**Which of the crystals with the zinc-blende structure had the wanted minimum direct gap**

To find which of 12 crystals with the zinc-blende structure reached a minimum direct gap of 2.2 eV, within 0.1 eV, candidates were calculated singly with PBE in GPAW. The structures used here had first been relaxed with r2SCAN. The mean atomic mass was already known for every candidate, as the table below lists.

| candidate | mean atomic mass (u) |
|---|---|
| CdSe | 95.69 |
| ScN | 29.48 |
| AlSb | 74.37 |
| SiGe | 50.36 |
| BN | 12.41 |
| AlAs | 50.95 |
| ZnSe | 72.18 |
| AlN | 20.49 |
| AlP | 28.98 |
| ZnS | 48.72 |
| CdS | 72.23 |
| GaP | 50.35 |

For crystals with the zinc-blende structure, earlier results suggested that a higher mean atomic mass usually meant a smaller minimum direct gap, so the search followed that lead. The calculation for AlSb, the first candidate, gave 1.5 eV. Since the value was below the target, ZnSe was tried next, with a lower mean atomic mass of 72.18 u. The result was 1.3 eV. The value for ZnSe ended up further from the target, so the mean atomic mass evidently did not settle everything. The search proceeded. With the result too low, the next pick was AlAs, whose mean atomic mass was lower at 50.95 u. It gave 2.0 eV. Fitting a straight line to the two latest results gave a mean atomic mass of about 44.88 u. The nearest remaining candidate, ZnS with 48.72 u, yielded 2.2 eV. With that result, the search had found its crystal after four runs.